The aim is the thickness of a film with (10-11) faces that brings the mean nearest-neighbour distance of Ir3W (P6_3/mmc) to 2.624 Å, within 0.002 Å. Calculations with PBEsol in the unnamed plane-wave code answer this. Computations were restricted to 6.4, 9.7, 12.9 and 16.1 Å.

A first run at 16.1 Å gives 2.652 Å. With the first run at an end of the range and its value too high, the remaining candidates all lie on one side. 12.9 Å comes next and yields 2.639 Å. The result moved toward the target without reaching it, so we continue to 9.7 Å, which gives 2.625 Å. This is within tolerance of the target, and the search ends.